The aim is to find, among 17 crystals of space group P-4m2, a crystal whose maximum instantaneous d-shell moment equals 1.1 μB to within 0.1 μB. Candidates are evaluated successively by PBEsol+DMFT calculations with w2dynamics. The crystal structures entering these calculations had been optimized with r2SCAN. DMFT describes the paramagnet at 600 K.

Previously calculated values of the maximum lasting d-shell moment are available for all candidates and are reported in the table that follows.

| candidate | max. lasting moment of a d shell (μB) |
|---|---|
| AlCo2SiGe2 | 0.09 |
| Pt2WMo5 | 0.14 |
| NbPt2Mo5 | 0.17 |
| TiV3Co8 | 0.73 |
| NiCuO2 | 1.81 |
| Fe4Co2SiGe | 2.48 |
| TiV3Mn8 | 0.46 |
| TiAl2W5 | 0.10 |
| Mn4Co2SiGe | 2.98 |
| TiV3W8 | 0.79 |
| Li4AlGaRh2 | 0.03 |
| TiV3Cr8 | 0.27 |
| Ti2CuSb3 | 0.24 |
| Al2W5Mo | 0.03 |
| TiV3Mo8 | 0.91 |
| MnBeSe2 | 4.80 |
| V2Zn5Fe | 1.22 |

The choice of the next candidate is informed by earlier results for crystals of space group P-4m2, in which the maximum instantaneous d-shell moment tends to be larger where the maximum lasting d-shell moment is larger.

For the first candidate, TiV3Mo8, the calculation yields 2.1 μB.

This result is too high, so a crystal with a smaller maximum lasting d-shell moment is chosen next: Li4AlGaRh2, with a maximum lasting d-shell moment of 0.03 μB. It gives 1.1 μB.

Its result meets the target of 1.1 μB, so this is the crystal that was looked for.